CaCdCo4O8 (F-43m): setting the density with the pressure

Using PBE in ABINIT, we look for the pressure that brings the density of CaCdCo4O8 (F-43m) to 5.81 g/cm³, with a tolerance of 0.03 g/cm³. The available settings are limited to 0, 5, 10 and 20 GPa.

The first calculation is done at 0 GPa. It comes out at 5.67 g/cm³. Our current value is too low, and pressure raises the density. The search therefore moves to 10 GPa, which gives 5.97 g/cm³.

From a straight line through the previous two runs, the estimate is about 4.7 GPa. The next run is at 5 GPa, as near to it as we can get, giving 5.82 g/cm³. This lies within the tolerance around the target of 5.81 g/cm³, and the search stops after three runs.

The following table gathers every run described so far, listed in the order they were made.

| pressure (GPa) | density (g/cm³) |
|---|---|
| 0 | 5.67 |
| 10 | 5.97 |
| 5 | 5.82 |